Tuning the volume per atom of Ca2GeO4 (I4/mmm) through the biaxial strain in the (100) plane

At which biaxial strain in the (100) plane does the volume per atom of Ca2GeO4 (I4/mmm) reach 12.126 Å³, within 0.020 Å³? Calculations with CHGNet 0.3.0 in the chgnet package should answer this. The available settings are -0.75, 0, +0.75 and +1.5 %, and no others.

Run one is at -0.75 % and yields 12.001 Å³. We are too low at the moment. Since stretching a crystal usually gives it more volume, 0 % is the sensible next step. It comes out at 12.112 Å³. This meets the target, and we stop.